A search among crystals with the cubic perovskite structure that contain fluorine for a given band gap

We ask which of 8 crystals with the cubic perovskite structure that contain fluorine has a band gap of 6.78 eV, within 0.20 eV, and calculate the band gap one candidate at a time with G0W0@PBE in ABINIT. The structures come from a prior relaxation with PBE.

The table lists the mean atomic mass of each candidate, which is already known.

```
candidate,mean atomic mass (u)
CsPbF3,79.4
RbZnF3,41.6
CsHgF3,78.1
KZnF3,32.3
KCaF3,27.2
CsCdF3,60.5
KCdF3,41.7
KMgF3,24.1
```

Earlier results for crystals with the cubic perovskite structure that contain fluorine show that those with a higher mean atomic mass mostly have a smaller band gap. This guides the choice of candidates.

CsHgF3 comes first and gives 2.24 eV.

The result falls short of the target. We therefore pick KCdF3, whose mean atomic mass is lower at 41.7 u, and obtain 6.10 eV.

From a linear estimate, the target lies at a mean atomic mass of about 35.3 u. Among the candidates left, KZnF3 is closest with 32.3 u, giving 7.03 eV.

The result exceeds the target. We therefore pick RbZnF3, whose mean atomic mass is higher at 41.6 u, and obtain 6.82 eV.

That matches the target of 6.78 eV, and the search stops after four runs.